At what pressure does the shear modulus of MoB2 (P6/mmm) reach 199.04 GPa, within 1.00 GPa? This is determined by calculations with PBEsol in VASP. The runs are restricted to the settings 0, 5, 10, 15 and 20 GPa. Intermediate values cannot be computed.

Starting at 5 GPa, the result is 177.12 GPa. This is too low. One run does not show which direction to take, so a second run is made at 15 GPa. It gives 192.05 GPa. A linear estimate through the two latest runs gives about 19.7 GPa. The run at the nearest setting, 20 GPa, yields 199.29 GPa. This value meets the tolerance, and no further runs are needed.